# Finding the share of O replaced by N that gives NbVO5 (Cc) a chosen gap between filled and empty levels

Here the task is to find the share of O replaced by N that brings the gap between filled and empty levels of NbVO5 (Cc) to 0.66 eV, with a tolerance of 0.04 eV. The runs are done with PBEsol in the unnamed code. My calculations are limited to the following settings: 0, 3.33, 5 and 10 %.

The first run, at 3.33 %, gives 0.77 eV. The value is too high. With only one run I cannot yet tell in which direction to move, so I make a second run at 0 %, which gives 2.05 eV. The direction was wrong, so I turn round and go to 5 %. This gives 0.68 eV. This is near enough to 0.66 eV, and the search is finished.